One at a time, 11 crystals of space group I4/mcm are calculated with PBEsol in SIESTA until one gives a maximum zone-centre phonon frequency without LO shift of 917 cm⁻¹ within 30 cm⁻¹.

Previously calculated values of the volume per atom for all candidates are collected in the table that follows.

| candidate | volume per atom (Å³) |
|---|---|
| TlS | 25.571 |
| NaGaTe2 | 27.622 |
| AlTlH4 | 11.540 |
| MnZnO3 | 9.355 |
| Ba2Mg | 45.397 |
| GaAuTe2 | 23.207 |
| SrTiO3 | 11.771 |
| InS | 24.429 |
| InRuSn4 | 23.095 |
| InSe | 27.103 |
| InTe | 31.119 |

Within crystals of space group I4/mcm, previous results link a larger volume per atom mostly to a lower maximum zone-centre phonon frequency without LO shift. The next candidate is chosen with this in mind.

1. The first candidate, SrTiO3, gives a maximum zone-centre phonon frequency without LO shift of 828 cm⁻¹.
2. Since the value is too low, MnZnO3 is tried next, having a smaller volume per atom of 9.355 Å³. It yields 920 cm⁻¹.

The result matches the target of 917 cm⁻¹, so this crystal is the one sought.